Calculations with SevenNet-0 in SevenNet 0.13.0, done for one candidate at a time, are used to find which of 16 crystals of space group C2/m that contain oxygen has a density of 4.0 g/cm³, within 0.2 g/cm³.

For each candidate, the table gives the known mean atomic mass.

```
candidate,mean atomic mass (u)
Ba2CuAg3O4,73
LuFeAg2O4,64
YScSi2O7,27
Sr4TaRhO8,54
Sr4IrSbO8,57
ZnNi4O5,38
MgZrO3,33
LuInO3,68
BaBiO3,79
LuScSi2O7,35
LuGaO3,59
KNbO3,36
Bi4SbIO4,115
SiGePb2O8,54
Rb2CuAuO2,77
Y2O3,45
```

In earlier results for crystals of space group C2/m that contain oxygen, those with a higher mean atomic mass were mostly the ones with a higher density. This is used to pick the next candidate.

A first calculation, for SiGePb2O8, yields a density of 7.7 g/cm³. Too high. Moving to a lower mean atomic mass, the next choice is YScSi2O7 (27 u), which yields 3.6 g/cm³. Linear estimate from the last two results: a mean atomic mass of about 30 u. Nearest among those left is MgZrO3 with 33 u. Its result is 4.0 g/cm³. The target of 4.0 g/cm³ is met within the tolerance by this crystal, and no further candidates are needed.